# Search for a given electron affinity among films with (010) faces

Among 8 films with (010) faces, the one sought has an electron affinity of 4.41 eV, allowing 0.02 eV. Its electron affinity is obtained candidate by candidate with MS2 in GPAW. The geometries used here come from an earlier relaxation with PBEsol. From earlier calculations, the band gap of every candidate is already known:

\begin{tabular}{lrrr}
\hline
candidate & crystal structure & film & band gap (eV) \\
\hline
ZnGeN2(010) & Pna2\_1 & 9.6 Å & 1.8 \\
Ge3SnTe4(010) & Cm & 6.3 Å & 0.3 \\
Ga3InP4(010) & Cm & 9.8 Å & 1.2 \\
GaIn3As2P2(010) & Cm & 10.4 Å & 1.1 \\
AlGaAsP(010) & Pmc2\_1 & 6.8 Å & 1.4 \\
GaAlAs2(010) & Cm & 10.1 Å & 1.0 \\
RbBSe3(010) & P2\_1/c & 12.3 Å & 2.2 \\
CsRbSiI5Br(010) & Imm2 & 11.9 Å & 0.8 \\
\hline
\end{tabular}

In earlier results for films with (010) faces, crystals whose band gap is larger mostly had a smaller electron affinity. The search follows this rule within the family.

1. The first candidate is CsRbSiI5Br(010), with an electron affinity of 4.97 eV.
2. Since the result exceeds the target, GaIn3As2P2(010) follows, its band gap being larger at 1.1 eV. The result is 4.17 eV.
3. Linear estimate: a band gap near 1.0 eV. The closest remaining candidate is GaAlAs2(010), at 1.0 eV, with a result of 4.42 eV.

This crystal matches the target of 4.41 eV and is the one that was looked for. The search ends after three runs.